Target mean nearest-neighbour distance for Na4SeS (P4/mmm): scan of thickness of a film with (101) faces

Calculations with r2SCAN in VASP 6.6.1 determine the thickness of a film with (101) faces that brings the mean nearest-neighbour distance of Na4SeS (P4/mmm) to 2.817 Å within 0.001 Å. The available settings are limited to 3.8, 7.7, 11.5 and 15.3 Å.

The first run, at 15.3 Å, gives 2.835 Å.

11.5 Å is tried next, as the first run, made at the outermost setting, came out too high and left settings on one side only. Result: 2.827 Å.

Correct direction but too small a step. Run at 7.7 Å gives 2.817 Å.

The search is complete after three runs, as this result lies within tolerance.